To find which of 8 crystals of space group Pmm2 that contain oxygen had a band gap of 1.44 eV (tolerance 0.10 eV), I calculated the band gap candidate by candidate using FLEUR MaX-R8.1 with PBE. The geometries came from an earlier relaxation with PBEsol.

Each candidate's mean atomic mass was known in advance and is given here.

<table>
<tr><th>candidate</th><th>mean atomic mass (u)</th></tr>
<tr><td>BaZr2PbO6</td><td>62.3</td></tr>
<tr><td>K2TaNbO6</td><td>44.8</td></tr>
<tr><td>BaTiSO2</td><td>49.9</td></tr>
<tr><td>ZrHf2TaO8</td><td>63.1</td></tr>
<tr><td>NaLiCo2O4</td><td>26.5</td></tr>
<tr><td>KHf2BiO6</td><td>70.1</td></tr>
<tr><td>ZrHf2NbO8</td><td>55.8</td></tr>
<tr><td>BaHf2PbO6</td><td>79.8</td></tr>
</table>

Earlier results for crystals of space group Pmm2 that contain oxygen showed that those with a higher mean atomic mass mostly had a larger band gap, so I used that to guide the choice. I started with KHf2BiO6, which gave 3.45 eV. Too high, so I moved to a lower mean atomic mass and tried BaTiSO2, whose mean atomic mass is 49.9 u. The result was 1.49 eV. The result was within the tolerance, so the search among the crystals ended here after two runs.